# Solution sheet: minimum optical phonon frequency of crystals of space group I-4

The candidates are 12 crystals of space group I-4. The goal is a minimum optical phonon frequency of 163.15 cm⁻¹, within 5.00 cm⁻¹. We calculate the minimum optical phonon frequency of one candidate after another, with r2SCAN in the unnamed plane-wave code. Each candidate has a known mean nearest-neighbour distance from earlier calculations. See the table.

| candidate | mean nearest-neighbour distance (Å) |
|---|---|
| HfTiGe2O8 | 1.82 |
| SiGe5N8 | 1.80 |
| BeSO4 | 1.50 |
| Zr2TiGeO8 | 1.87 |
| Al4GaSb5 | 2.67 |
| ZnAg2SnS4 | 2.40 |
| GaAgSnS4 | 2.34 |
| Cu2ZnSnS4 | 2.32 |
| LiPbBO4 | 1.63 |
| In2CuAgTe4 | 2.67 |
| SnSiO4 | 1.68 |
| AuPS4 | 2.11 |

For crystals of space group I-4, those with a larger mean nearest-neighbour distance mostly have a lower minimum optical phonon frequency. This guides the choice.

We begin with SnSiO4 and get 121.16 cm⁻¹.

Below the target. The next candidate, BeSO4, has a smaller mean nearest-neighbour distance of 1.50 Å. It gives 183.18 cm⁻¹.

A straight line through the last two results puts the target at a mean nearest-neighbour distance of about 1.56 Å. Of those left, LiPbBO4 comes nearest, with 1.63 Å. It gives 165.73 cm⁻¹.

The result meets 163.15 cm⁻¹. This is the crystal we sought, found after three runs.